Calculations with SCAN, performed in VASP, are used to locate the biaxial strain in the (001) plane at which Ge6Te5Se (Cm) has a strain normal to the plane of 3.8 %, within 0.3 %. Within this study, a crystal can be computed at -2, -1, +1 and +2 % only.

A first calculation at -1 % yields 0.9 %. It is well established that a crystal that is stretched in a plane usually gets thinner across it. As the current result was too low, the setting -2 % was the sensible next choice, and it returned 3.6 %. That is close enough to the target of 3.8 %, so the search stops after two runs.